# Mo4Se5S3 (Cm): strain along [010] under uniaxial stress for a specified uniaxial stress

This search finds the strain along [010] under uniaxial stress for which Mo4Se5S3 (Cm) reaches a uniaxial stress of 0.9 GPa, with a tolerance of 0.2 GPa. Runs use r2SCAN+D3(BJ) in VASP. The answer must come from runs at -1, -0.5, +0.5 and +1 %, since these are the only settings that can be computed.

The search begins at -1 %, with a result of -1.9 GPa.

The value is too low. Since more stretching needs more tensile stress, the next run uses +0.5 %, which gives 0.9 GPa. The target is met within the tolerance, which ends the search.